# A search among crystals of four elements for a prescribed Debye temperature

The target is a Debye temperature of 597 K ± 20 K. Among 13 crystals of four elements, candidates are calculated one by one using PET-OMat-S (UPET). From earlier calculations, the candidates have the following mean nearest-neighbour distances:

| candidate | mean nearest-neighbour distance (Å) |
|---|---|
| Hg8Te3Se4S (P3m1) | 2.73 |
| HfTiVN3 (P-3m1) | 2.14 |
| BeCd2Se2S (Imm2) | 2.35 |
| Ta5VC3N3 (Imm2) | 2.07 |
| ZrCo6Si5Ge (P6mm) | 2.38 |
| Ta2Nb2WP5 (R-3m) | 2.49 |
| BaSrCd4Si4 (Cm) | 2.79 |
| Hf3Ti3Al6C10 (P-3m1) | 2.10 |
| Cs7K5In2As6 (Pm) | 3.17 |
| Li2TiCoAs2 (P-4m2) | 2.56 |
| ZrTi3Co4Sb4 (P-43m) | 2.56 |
| Zr3Nb3SnSb (R3) | 2.81 |
| MgCr4CoO8 (F-43m) | 2.01 |

Previous results for crystals of four elements establish a tendency for the Debye temperature to be lower where the mean nearest-neighbour distance is larger. The search makes use of this. The first candidate, MgCr4CoO8, gives a Debye temperature of 630 K. This is above the target, so the next candidate has a larger mean nearest-neighbour distance: Hf3Ti3Al6C10, with a mean nearest-neighbour distance of 2.10 Å. It gives 697 K. The rule of thumb fails for Hf3Ti3Al6C10, showing that mean nearest-neighbour distance is an incomplete guide. Further candidates are evaluated. Since the result is too high, the next candidate has a larger mean nearest-neighbour distance. ZrCo6Si5Ge, with 2.38 Å, gives 601 K. ZrCo6Si5Ge meets the target with 601 K (target 597 K), after three runs.